The task is to identify, from 10 crystals of space group P-31m that contain oxygen, a crystal whose Young's modulus equals 79.52 GPa within 2.00 GPa. I proceed candidate by candidate, calculating the Young's modulus with SevenNet-l3i5 in SevenNet 0.13.0.

Earlier calculations provide the formation energy of every candidate, and I collect them here.

<table>
<tr><th>candidate</th><th>formation energy (eV/atom)</th></tr>
<tr><td>AlInCu2O4</td><td>−1.57</td></tr>
<tr><td>ZnPbSb4O12</td><td>−1.40</td></tr>
<tr><td>MgPbSb4O12</td><td>−1.57</td></tr>
<tr><td>AlGaCu2O4</td><td>−1.70</td></tr>
<tr><td>Y6O</td><td>−0.99</td></tr>
<tr><td>Sc6O</td><td>−0.96</td></tr>
<tr><td>SrPbSb4O12</td><td>−1.68</td></tr>
<tr><td>SrSb2O6</td><td>−1.92</td></tr>
<tr><td>SrBi2O6</td><td>−1.37</td></tr>
<tr><td>CdPbSb4O12</td><td>−1.41</td></tr>
</table>

Earlier results for crystals of space group P-31m that contain oxygen show that those with a higher formation energy mostly have a lower Young's modulus. I use this to guide the choice of the next candidate. A first calculation, for SrPbSb4O12, gives 110.52 GPa. The result is above the target. Moving to a higher formation energy, I took CdPbSb4O12, at −1.41 eV/atom, which gives 111.03 GPa. Against the tendency I had assumed, CdPbSb4O12 moves the value away from the target. This shows that the formation energy does not determine everything. The search continues. Since the value exceeds the target, the next candidate should have a higher formation energy. I chose Y6O (−0.99 eV/atom) and obtained 21.89 GPa. A straight line through the last two results puts the target at a formation energy of about −1.26 eV/atom. Of the remaining candidates, SrBi2O6 comes nearest, at −1.37 eV/atom, and it gives 80.58 GPa. I stop here, since this crystal meets the target of 79.52 GPa.